To find which of 8 crystals of two elements reaches a minimum direct gap of 2.1 eV within 0.1 eV, the minimum direct gap is calculated for one candidate after another with r2SCAN+SOC in the unnamed plane-wave code. Before these calculations, all structures were relaxed with PBE.

The mean atomic mass of each candidate is already known and is listed below.

```
candidate         mean atomic mass (u)
TlBr (rock salt)                142.14
AlN (wurtzite)                   20.49
GaN (wurtzite)                   41.87
SiGe3 (Cm)                       61.49
RuSi (P2_13)                     64.58
Si3Ge13 (P3m1)                   64.28
FeSi (P2_13)                     41.97
B6As (R-3m)                      19.97
```

In earlier results for crystals of two elements, the minimum direct gap is mostly smaller when the mean atomic mass is higher. This is used to choose the next candidate. Starting with FeSi gives a minimum direct gap of 0.3 eV. This is too low, so the next candidate has a lower mean atomic mass: B6As, with 19.97 u. It gives 2.9 eV. The straight line through the last two results reaches the target at a mean atomic mass of about 26.74 u, and AlN (20.49 u) is closest among those left. It gives 4.7 eV. The result for AlN moved away from the target, against the rule of thumb. Mean atomic mass alone does not decide the outcome. The search continues. To bring the value down, GaN is taken next, with a higher mean atomic mass of 41.87 u. It gives 2.1 eV. This is the crystal that was looked for, after four runs.